The question is which biaxial strain in its plane gives W2Mo2Te4Se3S (single layer) a band gap of 1.63 eV, with a tolerance of 0.01 eV. Runs with HSE06@PBE in GPAW settle it. A relaxation with r2SCAN precedes these calculations and fixes the crystal structures. Our calculations admit no settings other than 0, +0.5, +1 and +1.5 %.

The search opens with a run at 0 %. It yields 1.74 eV. With the first run at the outermost setting and its value too high, all remaining settings lie on a single side. The calculation therefore continues with +1 %, which yields 1.63 eV. The value falls within the tolerance, which concludes the search.